Calculations with PBE, performed in VASP 6.6.1, are used to determine the biaxial strain in its plane at which GaSb3Te2Se4 (single layer) attains a minimum direct gap of 0.614 eV, to within 0.006 eV. The set of settings at which calculations were possible is limited to -0.5, 0, +0.5 and +1 %.

The search begins at 0 %, where the value obtained is 0.568 eV. The value lies below the target. To establish the direction in which to proceed, a second run is made at +0.5 %, with the result 0.532 eV. A straight line through the last two results reaches the target at about -0.64 %. The nearest available setting is -0.5 %, which gives 0.610 eV. The target is thus reached within the tolerance, and the search ends here.